At which pressure does the volume per atom of NbBr2Cl2 (Cm) reach 23.6 Å³, within 0.2 Å³? We answer this with PBE+D3(BJ) calculations in VASP. Our choice is restricted to 0, 1.5, 3 and 6 GPa, because these are the only settings at which a run can be done.

At 0 GPa, the starting point, the result is 26.7 Å³. The current value is too high, and since pressure lowers the volume per atom, we choose 1.5 GPa for the next run. It yields 24.8 Å³. From the last two runs, a straight line suggests 2.4 GPa. We take the nearest available setting, 3 GPa, and obtain 23.6 Å³. Since this lies within the tolerance, we stop here.